Selecting from crystals of three elements by effective hole mass

Target: an effective hole mass of 0.367 mₑ, within 0.030 mₑ, among 10 crystals of three elements. Candidates are run one by one with rSCAN in VASP. The minimum direct gap of each candidate, known from earlier calculations:

| candidate | structure | minimum direct gap (eV) |
|---|---|---|
| Sc2SeO2 | I4/mmm | 2.45 |
| Sc2TeO2 | I4/mmm | 1.99 |
| SrSn3Te4 | Pm-3m | 0.36 |
| ScTaO4 | Cmmm | 3.06 |
| Sc2SO2 | I4/mmm | 2.76 |
| LiGaTe2 | I-42d | 2.13 |
| AlGa2Sb3 | Imm2 | 0.82 |
| AlGa2N3 | I-4m2 | 2.94 |
| Ga4As3P | Amm2 | 1.16 |
| KLaS2 | R-3m | 3.25 |

Among crystals of three elements, a larger minimum direct gap has mostly gone with a larger effective hole mass in earlier results, and the choice follows this.

Calculated first, Sc2SO2 has an effective hole mass of 0.638 mₑ.

Above the target. A smaller minimum direct gap is tried with Sc2SeO2 (2.45 eV), which gives 0.508 mₑ.

On a straight line through the last two points, the target lies near a minimum direct gap of 2.11 eV. LiGaTe2 (2.13 eV) is nearest and yields 0.376 mₑ.

With this result the search is complete: this crystal meets 0.367 mₑ.